# Which biaxial strain in the (0001) plane gives SrAlGeH (P3m1) the wanted mean nearest-neighbour distance

This entry records a search over biaxial strain in the (0001) plane for SrAlGeH (P3m1). The target is a mean nearest-neighbour distance of 2.1575 Å, within 0.0020 Å, and each run is a PBE calculation in GPAW 26.7.0. The available runs cover -1, 0, +1 and +2 % and nothing in between.

The run at +1 % comes out at 2.1471 Å. With the value too low, I used what is known from physics: stretching a crystal usually moves its atoms apart. That pointed me to +2 %, and the run gave 2.1582 Å. That is within the tolerance, so I ended the search here after two runs.